We run VASP with PBEsol on BP (zinc blende) and change the biaxial strain in the (111) plane until the band gap lands on 0.97 eV, within 0.03 eV. Here the calculations cover -4.5, -3, -1.5 and 0 % and no other settings.

Our first try is at 0 %, and it comes out at 1.11 eV.

Starting at an end of the range, we get a value that is too high. That leaves one direction to search in. −1.5 % comes next and gives 0.99 eV. That is within the tolerance, so we stop here after two runs.